The search covers 10 crystals of space group P-6m2. Its aim is a minimum direct gap of 0.8 eV, within 0.1 eV. Each step is one calculation with r2SCAN in VASP 6.6.1. The mean nearest-neighbour distance of every candidate is known from earlier calculations. It is listed below.

| candidate | mean nearest-neighbour distance (Å) |
|---|---|
| KSr2AsCl2 | 3.1285 |
| Y2BeP2S | 2.3900 |
| ScAlIn2O6 | 2.0036 |
| NaCdCO3F | 1.7268 |
| MgSc2C2 | 2.1962 |
| KSrGeO3F | 2.0305 |
| CsCdCO3F | 1.8447 |
| KMgCO3F | 1.6735 |
| RbCdCO3F | 1.7917 |
| KCdCO3F | 1.7630 |

For crystals of space group P-6m2, the mean nearest-neighbour distance and the minimum direct gap tend to move in opposite directions. A larger mean nearest-neighbour distance usually means a smaller minimum direct gap. The search uses this pattern. The first candidate is Y2BeP2S. Its minimum direct gap comes out as 1.7 eV. The target is lower. Hence KSr2AsCl2 is tried, whose mean nearest-neighbour distance is larger at 3.1285 Å. Its value is 0.9 eV. The crystal matches the target within the tolerance. No further candidates are needed.